Among 8 crystals that contain oxygen, the aim is to find one with a density of 7.57 g/cm³, within 0.20 g/cm³, calculating one candidate at a time with MACE-MPA-0+D3(BJ) in MACE. For all candidates, the known mean atomic mass is given in the following table.

```json
[
  {"candidate": "GeTeO4 (Cmmm)", "mean atomic mass (u)": 44},
  {"candidate": "LiCuAg6O4 (C2)", "mean atomic mass (u)": 65},
  {"candidate": "ZrHf3O8 (I-42m)", "mean atomic mass (u)": 63},
  {"candidate": "LaZrNO2 (Pmma)", "mean atomic mass (u)": 55},
  {"candidate": "TiO2 (rutile)", "mean atomic mass (u)": 27},
  {"candidate": "Al2TeO6 (Cmmm)", "mean atomic mass (u)": 31},
  {"candidate": "SiP2O7 (P2_1/c)", "mean atomic mass (u)": 20},
  {"candidate": "Ba2SrHf3O9 (Cmmm)", "mean atomic mass (u)": 69}
]
```

Among crystals that contain oxygen, a higher mean atomic mass has mostly gone with a higher density in earlier results, and the choice of candidates follows this.

The first candidate is Al2TeO6, with a density of 5.18 g/cm³. Too low a result points to a higher mean atomic mass, and LaZrNO2, at 55 u, is calculated next, yielding 6.37 g/cm³. To bring the value up, the next candidate is Ba2SrHf3O9, whose mean atomic mass is higher at 69 u. The result is 8.00 g/cm³. Linear estimation from the last two results gives a mean atomic mass of about 65 u. Of the remaining crystals, LiCuAg6O4, at 65 u, lies nearest, and it yields 7.68 g/cm³. This crystal is therefore the one that was sought.